### GaN (zinc blende): adjusting strain along [110] under uniaxial stress to reach a set density

This search aimed to find the strain along [110] under uniaxial stress that brings the density of GaN (zinc blende) to 6.045 g/cm³, within 0.004 g/cm³. All runs used Stillinger-Weber in LAMMPS. Runs were only possible at -1.6, -0.8, 0, +0.8 and +1.6 %.

We started at -0.8 %, which gave 6.076 g/cm³. Because stretching a crystal usually lowers its density and the last result was too high, the next setting followed directly: 0 %. Its run gave 6.054 g/cm³. The change was in the right direction and not large enough, so the next run went further, to +1.6 %, giving 6.010 g/cm³. The target lay between the results at 0 % and +1.6 %, so the next run was at +0.8 %, between the two. It gave 6.032 g/cm³. Neither 0 % nor +0.8 % gave a result within the tolerance, although 6.045 g/cm³ lay between their results and no setting exists between them. The nearer one was 0 %, at 6.054 g/cm³. Interpolating linearly gave roughly +0.33 % for the target.